**Finding the biaxial strain in the (010) plane that gives PdPtSi2 (Pmc2_1) the wanted mean nearest-neighbour distance**

The task is to find out at which biaxial strain in the (010) plane the mean nearest-neighbour distance of PdPtSi2 (Pmc2_1) equals 2.4568 Å, within 0.0005 Å, using calculations with PBE in VASP 6.6.1. For this question, the runs are limited to 0, +1.2, +2.4 and +3.6 %. Other settings cannot be computed here.

We start at +2.4 % and get 2.4546 Å. The value so far is too low. Since stretching a crystal usually moves its atoms apart, the next run uses +3.6 %, and it gives 2.4570 Å. Good, that lies within the tolerance of the target value. The search ends here.